# Finding the pressure that gives Ni2SiGe (Heusler) the right lattice parameter a

To settle which pressure yields a lattice parameter a of 5.7095 Å for Ni2SiGe (Heusler), within 0.0070 Å, a series of MACE-MPA-0 calculations was run in MACE. Because runs can only be performed at 0, 4, 8 and 12 GPa, the question comes down to choosing among these settings.

Starting at 0 GPa, the calculation returns 5.8016 Å.

So far the result is too high. Physics offers a guide here: pressure usually shortens the lattice parameters. Following that hint, the next run uses 4 GPa and yields 5.7502 Å.

A straight line through the last two runs reaches the target at about 7.2 GPa. The nearest available setting is 8 GPa, which gives 5.7061 Å.

That falls inside the tolerance, which brings the search to a close.